### Selecting from crystals of two elements by minimum direct gap

Using HSE03 in VASP 6.6.1, we calculate the minimum direct gap of 8 crystals of two elements one at a time until one reaches 1.187 eV, within 0.200 eV. The geometries were taken from an earlier relaxation with PBEsol, a method different from the one used here. What we know beforehand is the mean atomic mass of every candidate, listed here:

\begin{tabular}{lr}
\hline
candidate & mean atomic mass (u) \\
\hline
ZnO (wurtzite) & 41 \\
Sn3N4 (P6\_3/m) & 59 \\
RuS2 (Pa-3) & 55 \\
LiCl (rock salt) & 21 \\
TiO2 (Pnma) & 27 \\
MgO (wurtzite) & 20 \\
GaSb (zinc blende) & 96 \\
RuSe2 (Pa-3) & 86 \\
\hline
\end{tabular}

Since earlier results for crystals of two elements show that a higher mean atomic mass mostly comes with a smaller minimum direct gap, we choose the next candidate with this in mind.

1. The search starts with TiO2, for which the result is 4.563 eV.
2. Since the result is above the target, we turn to a crystal with a higher mean atomic mass, namely Sn3N4 (59 u). It gives 1.189 eV.

The search is thus finished after two runs, since this crystal is the one we set out to find.